Among 11 crystals of space group P4/mmm, one with a basal-plane product of resistivity and mean free path of 4.222 ×10⁻¹⁶ Ω m², within 0.300 ×10⁻¹⁶ Ω m², is sought. Calculations use PBEsol in SIESTA, one candidate per run. For each candidate, the volume per atom is available from earlier calculations. The values are as follows.

| candidate | volume per atom (Å³) |
|---|---|
| TiNi | 13.05 |
| CaPb | 28.99 |
| AgAu | 16.95 |
| NiRh | 12.05 |
| PtRh | 14.28 |
| CuAu | 14.23 |
| TaAl | 16.39 |
| TiGa | 15.22 |
| SnPb | 29.13 |
| KPb | 33.96 |
| AgPt | 15.78 |

Earlier results for crystals of space group P4/mmm show that those with a larger volume per atom mostly have a larger basal-plane product of resistivity and mean free path. This guides the choice of the next candidate.

1. Candidate one, TiNi, yields 5.256 ×10⁻¹⁶ Ω m².
2. The value is too high. NiRh, whose volume per atom is smaller at 12.05 Å³, gives 4.068 ×10⁻¹⁶ Ω m².

This is close enough to 4.222 ×10⁻¹⁶ Ω m². The crystal sought has been found after two runs.